Calculations at the PBEsol level in GPAW 26.7.0 are used here to find at which pressure the volume per atom of LiZrPt2 (Heusler) equals 15.794 Å³, within 0.030 Å³. For now, the runs are limited to the settings 0, 2, 4 and 6 GPa.

The first run, at 0 GPa, gives 15.990 Å³. Our value at this stage is too high, and pressure lowers the volume per atom. The next setting is therefore 2 GPa, with a result of 15.788 Å³. Being within the tolerance, this result concludes the search.